Calculations with rigid-ion Morse in LAMMPS were used to find the strain along [1-100] under uniaxial stress giving MgZnO2 (R-3m) a transverse strain of 0.225 %, within 0.040 %. The set of settings was fixed in advance at -1.6, -0.8, +0.8 and +1.6 %, so runs could be made at these values only.

At +1.6 %, the first run gave -0.378 %. Because a crystal that is stretched in one direction usually shrinks across it and the value so far was too low, the setting +0.8 % was tried next. It gave -0.206 %. The last step had gone the right way but not far enough, so the next run was made further on, at -0.8 %. It gave 0.202 %. That met the target of 0.225 % within the tolerance, so the search stopped.